Question: which of 10 crystals of four elements has a minimum direct gap of 0.4 eV, within 0.1 eV? The minimum direct gap is calculated for one candidate at a time, with PBE in GPAW with local orbitals.

Candidates with their known mean atomic mass:

\begin{tabular}{lrr}
\hline
candidate & structure & mean atomic mass (u) \\
\hline
MgZn5Cd2S8 & P3m1 & 52.0 \\
ZrTiPb2O6 & Amm2 & 64.9 \\
HfSi2SnO8 & C2 & 40.1 \\
AlIn2AsP2 & Imm2 & 65.6 \\
Na4Au2SbAs & Amm2 & 85.3 \\
ZrTiGe2O6 & Amm2 & 38.0 \\
TiSnPb2O6 & Amm2 & 67.7 \\
ZrTiSn2O6 & Amm2 & 47.3 \\
MgZn5Cd2Te8 & P3m1 & 99.8 \\
SnPbTeS & Cm & 121.4 \\
\hline
\end{tabular}

Choice of candidate uses a trend from earlier results: among crystals of four elements, those with a higher mean atomic mass mostly have a smaller minimum direct gap.

Run 1 is ZrTiGe2O6. Result: 2.5 eV. Since the value is too high, a crystal with a higher mean atomic mass is chosen next. This is MgZn5Cd2Te8, with 99.8 u, and it gives 0.9 eV. By a straight-line estimate the target lies at a mean atomic mass of about 119.1 u. Next is SnPbTeS (121.4 u), the closest left: 0.4 eV. This crystal fits the target, and the search ends after three runs.